Finding a chosen electronic permittivity among crystals of three elements

Among 12 crystals of three elements, one is wanted with an electronic permittivity of 5.2, give or take 0.1. The electronic permittivity comes from EV93 calculations in VASP, run for one candidate at a time. The crystal structures were relaxed with r2SCAN before these calculations. From earlier calculations, the candidates have the following values of minimum direct gap.

```
candidate  structure  minimum direct gap (eV)
AlAgS2          P3m1                    2.325
LiAlS2         I-42d                    4.284
LiInS2         I-42d                    2.889
Al2GeSe        I-42d                    1.794
MgGa2Se4       I-42m                    1.788
AlAgO2          P3m1                    2.097
LaAgO2      P6_3/mmc                    3.357
LiYS2          I-42d                    3.634
LiGaS2         I-42d                    3.713
LiLaO2      P6_3/mmc                    3.979
Ba3Ta2O8        R-3m                    5.359
ZnSnO3           R3c                    1.726
```

Among crystals of three elements, a larger minimum direct gap has mostly gone with a lower electronic permittivity in earlier results. That is a useful guide for picking the next candidate. A first calculation for Ba3Ta2O8 yields an electronic permittivity of 3.5. That is too low, so the next candidate has a smaller minimum direct gap: LiAlS2, with 4.284 eV. It gives 4.0. To bring the value up, a crystal with a smaller minimum direct gap is needed. LaAgO2, with a minimum direct gap of 3.357 eV, gives 4.5. From a straight line through the last two points, the target corresponds to a minimum direct gap of roughly 2.059 eV. Among the remaining crystals, AlAgO2 with 2.097 eV comes closest. It gives 5.2. That matches 5.2 within the tolerance, so this crystal is the one sought, found after four runs.